I need the share of Ir replaced by Rh at which Ir (fcc) has an entropy at 298 K of 31.32 J/(K·mol of atoms), with a tolerance of 0.20 J/(K·mol of atoms). To find it I ran PBEsol calculations in VASP 6.6.1 at several settings. The settings open to me are 0, 25, 50, 75 and 100 %. Nothing in between can be run.

Starting point: 75 %, with a result of 31.75 J/(K·mol of atoms).

The value is above the target. With only one point I cannot tell which way to move, so I ran a second calculation at 25 %, which gives 33.94 J/(K·mol of atoms).

Moving that way took the result further from the target. At 100 %, on the other side, I get 30.67 J/(K·mol of atoms).

No setting meets the target. The target of 31.32 J/(K·mol of atoms) lies between the results for 75 % and 100 %, which are neighbours, but neither is within tolerance. The closest is 75 % with 31.75 J/(K·mol of atoms). A straight line between the two results reaches 31.32 J/(K·mol of atoms) at about 85 %.